We seek the share of Rb replaced by Ag for which the calculated longitudinal speed of sound of RbCl (rock salt) equals 3.137 km/s within 0.010 km/s. All runs use PBEsol in Quantum ESPRESSO 7.5. The admissible settings are 0, 25, 50, 75 and 100 %, and no values between them are computed.

We begin at 75 %, which yields 3.291 km/s.

The value is above the target. Since a single point gives no direction, a second run follows at 100 %. It gives 3.390 km/s.

A straight line through the last two points puts the target near 36 %. We run at 25 %, the nearest available setting, and obtain 3.140 km/s.

The result lies within the tolerance of the target value, and the search stops after three runs.